### Choice of the biaxial strain in the (100) plane for a wanted strain normal to the plane in HgSnTeSe (Pm)

The strain normal to the plane of HgSnTeSe (Pm) is to be brought to −0.8 %, within 0.2 %. The required biaxial strain in the (100) plane is found by runs with rVV10, done in the unnamed plane-wave code. The runs are limited to -1.6, -0.8, +0.8 and +1.6 %.

The first run is made at −0.8 %. It gives 1.0 %. The present value is too high. The side to search is set by a known relation: a crystal that is stretched in a plane usually gets thinner across it. Accordingly +0.8 % is used. It yields −0.8 %. The tolerance is met, so no further runs are needed.